The task is to find, among 10 crystals that contain selenium, one with an effective electron mass of 1.34 mₑ, to within 0.05 mₑ. Each candidate is calculated separately with revTPSS in VASP 6.6.1. Before these calculations, the structures had been relaxed with another method, PBE. The table below lists the minimum direct gap of each candidate, taken from earlier calculations.

```
candidate,structure,minimum direct gap (eV)
Rb3NbSe4,I-42m,2.208
Sn4SeS7,R3m,1.077
CaSnSe2,R-3m,1.041
Li4SeS,R-3m,3.655
Ga2CdSe4,I-4,1.497
Cd3TeSeS,Imm2,0.623
Pb6Se5S,Cm,1.317
Rb4SeS4,P-43m,1.484
Zn7Te5Se2,R3m,0.710
Mg2TeSe,P-6m2,1.581
```

To choose among the candidates, we use what earlier results for crystals that contain selenium show: a larger minimum direct gap mostly comes with a larger effective electron mass.

The first candidate is Zn7Te5Se2, with an effective electron mass of 0.10 mₑ. Because this is too low, we try Rb3NbSe4, which has a larger minimum direct gap (2.208 eV), and obtain 1.31 mₑ. That is within the tolerance of the target, and this crystal is the one we wanted.